## Crystals of space group P-4m2: screening by Debye temperature

Target: a Debye temperature of 157.7 K ± 10.0 K, sought among 13 crystals of space group P-4m2. Each candidate is a separate MACE-MPA-0 calculation in MACE.

Earlier calculations give the following values of volume per atom for the candidates:

```json
[
  {"candidate": "ZnGeP2", "volume per atom (Å³)": 20.60},
  {"candidate": "Co4Ni3Cu", "volume per atom (Å³)": 11.10},
  {"candidate": "Mg4Te3Se", "volume per atom (Å³)": 32.29},
  {"candidate": "FeCo4Ni3", "volume per atom (Å³)": 11.08},
  {"candidate": "GaAlAs2", "volume per atom (Å³)": 23.55},
  {"candidate": "VWC2", "volume per atom (Å³)": 11.76},
  {"candidate": "Ge2SnPb", "volume per atom (Å³)": 30.34},
  {"candidate": "NbSiC2", "volume per atom (Å³)": 12.18},
  {"candidate": "La5Y3H8O8", "volume per atom (Å³)": 14.40},
  {"candidate": "ZrSnC2", "volume per atom (Å³)": 16.25},
  {"candidate": "TaSiC2", "volume per atom (Å³)": 12.11},
  {"candidate": "MnCdTe2", "volume per atom (Å³)": 34.82},
  {"candidate": "Al2Ga2Sb3P", "volume per atom (Å³)": 27.41}
]
```

Earlier work on crystals of space group P-4m2 suggests that their volumes per atom and Debye temperatures mostly move in opposite directions, a larger volume per atom going with a lower Debye temperature. That guided the selection here.

A first calculation for Al2Ga2Sb3P returns 277.4 K.

To bring the value down, a candidate with a larger volume per atom is needed. Mg4Te3Se, whose volume per atom is 32.29 Å³, gives 203.2 K.

With the result too high, the next choice is MnCdTe2, which has a larger volume per atom (34.82 Å³). The calculation gives 163.2 K.

The search ends with this crystal, whose result is within the tolerance.